The task is to find which of 10 crystals of two elements has a density of 15.13 g/cm³, within 0.40 g/cm³. The density is computed with PBE in VASP, one candidate at a time. The table below gives the known mean atomic mass of each candidate.

| candidate | structure | mean atomic mass (u) |
|---|---|---|
| Re3Pb | I4/mmm | 191.46 |
| Sb3S | Cu3Au type | 99.34 |
| Sn3O2 | R-3c | 77.63 |
| Zn3F | P-6m2 | 53.78 |
| Ta5Ru | P-6m2 | 167.64 |
| Tl3As2 | R-3c | 152.60 |
| NdHf | I4/mmm | 161.37 |
| Si6Ge | Cmmm | 34.45 |
| NbP | zinc blende | 61.94 |
| TlH4 | Fd-3m | 41.68 |

Among crystals of two elements, a higher mean atomic mass has mostly gone with a higher density in earlier results, and this guides which candidate to try next.

We start with NbP. It gives 4.73 g/cm³.

To bring the value up toward the target, we try a higher mean atomic mass. NdHf, at 161.37 u, gives 8.86 g/cm³.

The result falls short, so we pick Re3Pb, with a higher mean atomic mass of 191.46 u. Its result is 19.02 g/cm³.

According to a straight line through the two most recent results, the target corresponds to a mean atomic mass of about 179.94 u. The candidate closest to this value is Ta5Ru, with 167.64 u, and it produces 15.63 g/cm³.

The search ends without a result. Its guiding rule points to a mean atomic mass in the range 161.37 u to 167.64 u, but the list of untried candidates contains nothing in that range. For reference, the closest value obtained was 15.63 g/cm³, for Ta5Ru.